For W3Se5S (single layer), we search for the biaxial strain in its plane that yields a minimum direct gap of 1.59 eV within 0.01 eV, running rSCAN calculations in GPAW 26.7.0. The structures we use had previously been relaxed with a different method, PBEsol. We restrict the runs to 0, +0.5, +1 and +2 %, and no intermediate settings are computed.

We begin at 0 % and obtain 1.85 eV.
With the first run at the edge of the range and its value too high, every remaining candidate lies on one side. The search turns to +1 % and obtains 1.72 eV.
The linear estimate from the last two runs points to about +2.00 %. We run the nearest available setting, +2 %, and obtain 1.59 eV.
This meets the target of 1.59 eV within the tolerance, so no further runs are needed.